For MoSe2 (P6_3/mmc), the biaxial strain in the (0001) plane giving a volume per atom of 18.482 Å³, with a tolerance of 0.030 Å³, was searched for. The calculations were carried out at the PET-OMAD-S+D3(BJ) level using UPET. No runs can be carried out except at -2.25, -1.5, -0.75 and 0 %.

Initially, 0 % was used, and 18.669 Å³ was obtained.

So far the result is too high. It is known that stretching a crystal usually gives it more volume. Accordingly, -0.75 % is chosen as the next setting, and 18.463 Å³ is obtained.

The tolerance is met, and the search is concluded with two runs in total.

Interpolation between the runs places the exact target of 18.482 Å³ at about -0.681 %.